The question is at which share of In replaced by Al the mean nearest-neighbour distance of Y2Sc3In3N8 (Pmm2) reaches 2.17 Å, within 0.01 Å. Calculations with PBE in the unnamed code answer it. Calculations are available only at 0, 33.3, 66.7 and 100 %.

At 0 %, the first run gives 2.30 Å. With the starting setting at the edge of what is available and its result above the target, the search can only proceed in one direction. It moves to 33.3 %, where the calculation returns 2.26 Å. The value moved toward the target without reaching it. The search continues in the same direction at 100 %. It yields 2.16 Å. This value is close enough to 2.17 Å. The search ends after three runs. By interpolation, the setting for exactly 2.17 Å is about 93.3 %.